**Matching a wanted mean nearest-neighbour distance within crystals that contain oxygen**

I searched 14 crystals that contain oxygen for a mean nearest-neighbour distance of 2.27 Å, with a tolerance of 0.02 Å, calculating one candidate at a time with SevenNet-0+D3(BJ) in SevenNet.

Here are the candidates with their known mean atomic mass:

| candidate | structure | mean atomic mass (u) |
|---|---|---|
| Ba3SrZr4O12 | Im-3m | 52.8 |
| Cs2CdTe2O6 | R-3m | 66.3 |
| YScTaNbO8 | P2 | 44.6 |
| LaAlO3 | R3m | 42.8 |
| BaSi2O5 | C2/m | 34.2 |
| Li8PbO6 | R-3 | 23.9 |
| ZnCdSiGeO6 | R3 | 37.4 |
| HgO | zinc blende | 108.3 |
| SiGeSn2O8 | I-4 | 38.8 |
| AgReO4 | I4_1/a | 59.7 |
| Li2GeO3 | Cmc2_1 | 22.4 |
| AlHO2 | Cmc2_1 | 15.0 |
| NaSr3SbO6 | R-3c | 45.8 |
| NaZr2BiO6 | P4/mmm | 51.0 |

I chose the next candidate using a trend from earlier results: for crystals that contain oxygen, a higher mean atomic mass mostly means a larger mean nearest-neighbour distance.

1. The first run, on NaSr3SbO6, gives 2.19 Å.
2. To bring the value up, Ba3SrZr4O12 is chosen for its higher mean atomic mass (52.8 u). Result: 2.28 Å.

So this is the crystal I was looking for.